To find the biaxial strain in the (001) plane that brings the density of CdAs (Pbca) to 6.71 g/cm³ (within 0.01 g/cm³), I ran a series of PBEsol calculations with VASP. The choice is limited to -0.8, 0, +0.8 and +1.6 %, so any answer has to be one of those.

The run at +1.6 % is the starting point, and it yields 6.54 g/cm³. The value so far is too low. Since stretching a crystal usually lowers its density, the next setting to try is 0 %, and that gives 6.66 g/cm³. From the last two results, a straight line hits the target at roughly −0.67 %. The nearest setting, −0.8 %, gives 6.71 g/cm³. That is within the tolerance, so the search stops here.

Below is a summary of every calculation mentioned above, listed in the order it was done.

| strain (%) | density (g/cm³) |
|---|---|
| 1.6 | 6.54 |
| 0 | 6.66 |
| −0.8 | 6.71 |